We look for a crystal with a band gap of 4.1 eV, within 0.2 eV, among 9 crystals that contain lanthanum. Candidates are calculated one at a time with SCAN, using VASP. Structural relaxation was done in advance with r2SCAN, and these calculations start from the relaxed structures.

Each candidate's mean atomic mass is already available and is shown in the table below.

```
candidate     structure  mean atomic mass (u)
LaCd2            P6/mmm                121.24
LaMgScO4           Aem2                 38.88
LaAlO3             P3m1                 42.78
Cs2LiLaI6         Fm-3m                117.31
LaHfNO2      I2_12_12_1                 72.68
La2Zr2O7          Fd-3m                 52.02
LaNi2As2         I4/mmm                 81.23
La4LuSc3O12         P-1                 52.87
LaCe2Ir9            R3m                179.09
```

In earlier results for crystals that contain lanthanum, the mean atomic mass and the band gap mostly move in opposite directions, so that a higher mean atomic mass tends to mean a smaller band gap. The candidates are picked with this in mind. We start with LaHfNO2, which gives 2.8 eV. This is too low, so the next candidate has a lower mean atomic mass: LaAlO3, whose mean atomic mass is 42.78 u. It gives 1.9 eV. The result for LaAlO3 moved away from the target, against the rule of thumb, so the mean atomic mass does not settle the matter on its own. The search continues. Since the value is too low, the next choice is LaMgScO4, with a lower mean atomic mass of 38.88 u. The result is 4.0 eV. The result lies within the tolerance, which makes this the crystal the search set out to find.